Using VASP with PBE+D3(BJ), we search for the biaxial strain in the (001) plane at which BiBrO (P4/nmm) reaches a maximum zone-centre phonon frequency without LO shift of 433 cm⁻¹, within 2 cm⁻¹. Calculations are available only at the following settings: 0, +0.8, +1.6 and +2.4 %.

The search begins at 0 %, where the result is 452 cm⁻¹.

Since the first run already sat at one end of the range of settings and its value was too high, the remaining candidates all lie on one side of it. Of these, +0.8 % comes next, and it gives 444 cm⁻¹.

From a straight line through the two most recent results, the target lies at about +1.90 %. So the next run is at +1.6 %, the nearest available setting. It gives 436 cm⁻¹.

We are closer now, though not yet there, so we go on in the same direction to +2.4 %. This gives 428 cm⁻¹.

The results for +1.6 % and +2.4 % enclose the target of 433 cm⁻¹. These two settings are neighbours, so there is nothing in between to try, and neither result lies within the tolerance. The closest result is the one for +1.6 %, namely 436 cm⁻¹. On a straight line between the two, the target corresponds to roughly +1.90 %.